The aim of this search is to find the pressure at which the band gap of AlSb (zinc blende) reaches 1.097 eV, within 0.006 eV. Each run is a PBEsol calculation in Quantum ESPRESSO 7.5. Calculations are possible at 0, 1.5, 3 and 4.5 GPa. Settings in between these values are not covered.

The search starts at 0 GPa, where the result is 1.137 eV.

With the first run at the edge of the available settings already too high, the search can only continue in one direction. It proceeds to 1.5 GPa, where the result is 1.093 eV.

This result is within the tolerance, so the search ends here.